Which of the crystals of three elements meets the elastic constant C44 target

Goal: find which of 11 crystals of three elements has an elastic constant C44 of 102.01 GPa, within 7.00 GPa. The elastic constant C44 is calculated for one candidate at a time with PET-MAD-S 1.6 in UPET. Mean nearest-neighbour distance of each candidate, from earlier calculations:

| candidate | structure | mean nearest-neighbour distance (Å) |
|---|---|---|
| HfZnN2 | R-3m | 2.208 |
| ScTaC2 | P6_3/mmc | 2.250 |
| Mg4CdS5 | R3m | 2.460 |
| InCuSe2 | P3m1 | 2.475 |
| MgBeSe2 | R-3m | 2.559 |
| Sc4AlN5 | I4/m | 2.139 |
| W3MoO12 | P4/mmm | 1.895 |
| Sr2NF | R-3m | 2.622 |
| LuAl3C3 | P6_3/mmc | 2.082 |
| GeSiC2 | I-42d | 1.914 |
| CsSrF3 | cubic perovskite | 2.579 |

Guide for the choice: in earlier results for crystals of three elements, mean nearest-neighbour distance and elastic constant C44 mostly move in opposite directions, a larger mean nearest-neighbour distance with a lower elastic constant C44. Sr2NF is calculated first and gives 37.47 GPa. To raise the result, the next crystal has a smaller mean nearest-neighbour distance: Mg4CdS5, at 2.460 Å. Its calculation gives 17.05 GPa. Contrary to the rule of thumb, Mg4CdS5 moved away from the target, so the mean nearest-neighbour distance is not all that matters. The search continues. To raise the result, the next crystal has a smaller mean nearest-neighbour distance: Sc4AlN5, at 2.139 Å. Its calculation gives 179.47 GPa. Following a straight line through the last two results, a mean nearest-neighbour distance of about 2.292 Å should fit. ScTaC2, with 2.250 Å, is the nearest remaining and gives 104.56 GPa. That matches the target of 102.01 GPa within the tolerance. Search done after four runs.